To find the biaxial strain in its plane at which La2GeBr2 (single layer) has a film height of 6.929 Å (within 0.009 Å), I ran a series of TPSS calculations with VASP. The choice is restricted to 0, +0.8, +1.6 and +2.4 %, since those are the only settings at which runs can be made.

The first run, at 0 %, gives 6.991 Å.

The first run used the setting at the very end of the range, and its result was too high, so the search continued with the settings on the only side left, beginning with +1.6 %. It gave 6.867 Å.

From a straight line through the last two runs, the target should be met at around +0.80 %. The closest setting is +0.8 %, and it gives 6.929 Å.

The result is within the tolerance, which ends the search after three runs.